Selecting from crystals of space group I-42d by band gap

The target is a band gap of 1.821 eV, with a tolerance of 0.100 eV. We compute candidates from 10 crystals of space group I-42d one after the other, using rev-vdW-DF2 in CP2K 2026.2. The following table gives the formation energy of the candidates, as obtained in earlier calculations.

```
candidate  formation energy (eV/atom)
GaCuS2                        -0.6822
LiGaSe2                       -0.9037
AuBS2                         -0.1693
LiAlS2                        -1.4532
GaAuTe2                       -0.2251
LiBS2                         -0.9261
InAuTe2                       -0.2217
ZnSnAs2                       -0.1448
GaAuS2                        -0.4329
LiGaS2                        -1.1503
```

Among crystals of space group I-42d, a higher formation energy has mostly gone together with a smaller band gap in earlier results, and the search makes use of this. We start with ZnSnAs2. The calculation gives 0.000 eV. The result lies below the target. We move to a lower formation energy and choose GaCuS2 (-0.6822 eV/atom), which yields 0.445 eV. Too low. Next comes LiGaS2, with a lower formation energy of -1.1503 eV/atom. We obtain 2.750 eV. From a linear estimate through the last two points, the target lies at a formation energy of about -0.9616 eV/atom. LiBS2, at -0.9261 eV/atom, comes closest and returns 2.373 eV. The result lies above the target. We move to a higher formation energy and choose LiGaSe2 (-0.9037 eV/atom), which yields 1.868 eV. That is within the tolerance, so the search has found its crystal.